Using BLYP in SIESTA, we compute the Fermi velocity of 12 crystals of space group R-3m one by one until a candidate reaches 9.81 ×10⁵ m/s within 0.30 ×10⁵ m/s. The crystal structures come from a prior relaxation with PBEsol. The candidates and their known mean atomic mass are as follows.

```
candidate  mean atomic mass (u)
CoAg                      83.40
IrRu3                    123.86
RhRu3                    101.53
CoNi                      58.81
NiPt                     126.89
NiCu                      61.12
Ag3Au                    130.15
GeBiTe2                  134.20
NiPd                      82.56
NiRu                      79.88
CuPt                     129.31
FeNi                      57.27
```

We select candidates using earlier results for crystals of space group R-3m, in which a higher mean atomic mass mostly accompanies a higher Fermi velocity.

The search begins with NiPt, which yields 3.42 ×10⁵ m/s. This is too low, so we turn to a crystal with a higher mean atomic mass: GeBiTe2, with a mean atomic mass of 134.20 u, gives 9.65 ×10⁵ m/s. The crystal thus meets the target of 9.81 ×10⁵ m/s, and no further candidate is needed.